At which pressure does MoB2 (P6/mmm) have a change in volume per atom of −2.38 %? A deviation of up to 0.30 % is accepted. The search uses PET-MAD-S 1.6 calculations run in UPET. No runs can be made at settings other than 4, 8, 12 and 16 GPa.

Run 1: 8 GPa. Result: −3.37 %. The value falls short of the target. One result does not fix the direction. A second run at 4 GPa yields −1.77 %. The search ends without a match. The target, −2.38 %, falls between the results for 4 GPa and 8 GPa. These two settings are adjacent. Neither lies within the tolerance. The best result is −1.77 %, obtained with 4 GPa. Interpolating linearly gives about 5.5 GPa.